To find the biaxial strain in the (001) plane at which W5Si6Ge4 (Cm) has a density of 10.94 g/cm³ (within 0.03 g/cm³), I ran a series of PBEsol calculations with the unnamed code. Keep in mind that the available settings are limited to -2, -1, 0, +1 and +2 %.

A first calculation at +1 % comes out at 10.75 g/cm³.
Because stretching a crystal usually lowers its density, a result that is too low points toward 0 %. Running that setting gives 10.92 g/cm³.
This is close enough to the target of 10.94 g/cm³, and the search ends after two runs.